The task is to find, among 11 crystals that contain molybdenum, one with a maximum zone-centre phonon frequency without LO shift of 196.39 cm⁻¹ ± 30.00 cm⁻¹. Candidates are calculated one after another with PET-OMAD-S in UPET 0.3.1.

The volume per atom of each candidate is known from earlier calculations and is listed in the table below.

| candidate | volume per atom (Å³) |
|---|---|
| Ta2Al12WMo (Pmmm) | 15.176 |
| VMo4 (Fmmm) | 14.857 |
| NaMo3O9 (P6/mmm) | 13.774 |
| ReMo2TeO12 (I4mm) | 14.538 |
| MoN (WC type) | 9.893 |
| Ta2ZnMo (Heusler) | 16.090 |
| GaMo6Bi (Pm-3) | 15.905 |
| ZrMoH2O6 (R-3) | 9.000 |
| Nb3AlPtMo3 (R3) | 15.967 |
| Mo2SiC (P-6m2) | 12.225 |
| WMoO6 (P2_1) | 13.704 |

The choice of candidates is guided by a trend seen in earlier results for crystals that contain molybdenum: where the volume per atom is larger, the maximum zone-centre phonon frequency without LO shift is mostly lower.

1. Starting with VMo4, the calculated maximum zone-centre phonon frequency without LO shift is 268.27 cm⁻¹.
2. Since the value is too high, the next crystal should have a larger volume per atom. The choice is Ta2Al12WMo, at 15.176 Å³, and it yields 369.27 cm⁻¹.
3. With Ta2Al12WMo the value moved away from the target, contrary to the rule of thumb. The volume per atom evidently does not decide everything, and the search goes on. Because the last result exceeds the target, Ta2ZnMo is taken next for its larger volume per atom of 16.090 Å³. Its result is 208.05 cm⁻¹.

The result matches the target of 196.39 cm⁻¹ within the tolerance, and this crystal is the one sought. The search ends after three runs.